**Crystals that contain zirconium selected by their formation energy**

Using PBE in VASP 6.6.1, we calculate the formation energy of 15 crystals that contain zirconium one at a time until one reaches −1.3253 eV/atom, within 0.1000 eV/atom.

The mean nearest-neighbour distance of every candidate is already known from earlier calculations and is collected below.

```
candidate           mean nearest-neighbour distance (Å)
ZrHf3P3C (Amm2)                                   2.460
SrZrAl2O6 (Imm2)                                  1.974
ZrMoN2 (P6_3/mmc)                                 2.202
ZrHfS4 (I-4m2)                                    2.533
ZrTi2VSi4 (Pmm2)                                  2.575
Zr3TiN4 (Cmmm)                                    2.239
ZrHf3Ta2N6 (C2)                                   2.228
ZrGe2SnO6 (P4/mmm)                                2.207
ZrTi2Cd2Sn2 (Fmmm)                                2.882
Zr2HfTiO8 (C222)                                  2.024
ZrPt2SnS8 (C2/m)                                  2.446
ZrHf2C3 (Cmmm)                                    2.329
Zr5NbC3N3 (P3m1)                                  2.300
ZrPtRuSi2 (I-4m2)                                 2.492
ZrWS4 (C2)                                        2.312
```

Within crystals that contain zirconium, earlier results link a larger mean nearest-neighbour distance to a higher formation energy in most cases, which offers a guide for the search.

The search starts with ZrGe2SnO6, whose formation energy is found to be −1.5485 eV/atom. As the value is too low, the next candidate should have a larger mean nearest-neighbour distance. For Zr3TiN4, with 2.239 Å, the calculation gives −1.7155 eV/atom. The value for Zr3TiN4 went away from the target rather than toward it. Clearly the mean nearest-neighbour distance is not the whole story, and the search continues. Since the value is too low, we move to a crystal with a larger mean nearest-neighbour distance, namely ZrHf2C3 at 2.329 Å. Its result is −0.9827 eV/atom. Fitting a straight line to the last two results places the target at a mean nearest-neighbour distance of about 2.287 Å. Among those left, Zr5NbC3N3 with 2.300 Å comes closest, and the calculation returns −1.2970 eV/atom. Since this result falls within the tolerance, this is the crystal that was sought, found after four runs.